# Determination of the strain along [100] under uniaxial stress at which SiO2 (rutile) attains a given transverse strain

The transverse strain of SiO2 (rutile) is to be brought to -0.38 %, with a tolerance of 0.04 %, by varying the strain along [100] under uniaxial stress. All values are obtained from PBE calculations in VASP 6.6.1. Only a limited set of settings is available for the calculations, namely -1.6, -0.8, +0.8 and +1.6 %.

First, the calculation is carried out at -0.8 %. The result is 0.21 %. The next setting is fixed by the observation that a crystal that is stretched in one direction usually shrinks across it. As the present value is too high, the run is made at +0.8 %. It gives -0.20 %. Drawing a straight line through the two most recent results places the target at about +1.50 %. The calculation is carried out at +1.6 %, the setting closest to this, giving -0.40 %. Since this lies within the tolerance, no further run is needed.

The runs are collected in the following table, in the order in which they were made.

| strain (%) | transverse strain (%) |
|---|---|
| -0.8 | 0.21 |
| 0.8 | -0.20 |
| 1.6 | -0.40 |